Finding the pressure at which ZrHfO4 (R-3m) reaches a wanted lattice parameter a

At which pressure does the lattice parameter a of ZrHfO4 (R-3m) reach 3.5585 Å, within 0.0020 Å? We answer this with PBEsol calculations in Quantum ESPRESSO. Runs can be performed at 0, 2, 4, 6 and 8 GPa, but not at any intermediate setting.

A first run at 0 GPa gives 3.5716 Å.

Given that pressure usually shortens the lattice parameters, we step from a result that is too high to 4 GPa. There we find 3.5540 Å.

The results at 0 GPa and 4 GPa bracket the target. At 2 GPa, between the two, we obtain 3.5627 Å.

No available setting meets the tolerance. The neighbours 2 GPa and 4 GPa bracket the target of 3.5585 Å, and 2 GPa comes closest at 3.5627 Å. Linear interpolation puts the target near 3.0 GPa.

Below is a summary of every run so far, listed in the order they were done.

| pressure (GPa) | a (Å) |
|---|---|
| 0 | 3.5716 |
| 4 | 3.5540 |
| 2 | 3.5627 |